**Search over biaxial strain in the (001) plane for a specified density of InN (zinc blende)**

Using PBEsol in GPAW, runs on InN (zinc blende) are made at several values of biaxial strain in the (001) plane until the density comes to 7.057 g/cm³, within 0.006 g/cm³. It should be recorded that runs were possible at -2.4, -1.6, -0.8 and 0 % and at no other settings.

The first run, at -0.8 %, gave 6.967 g/cm³. The present result is too low, and because stretching a crystal usually lowers its density, the appropriate side of the range is clear. The next run, at -2.4 %, returned 7.054 g/cm³. The target is thus met within the tolerance, and the search concludes.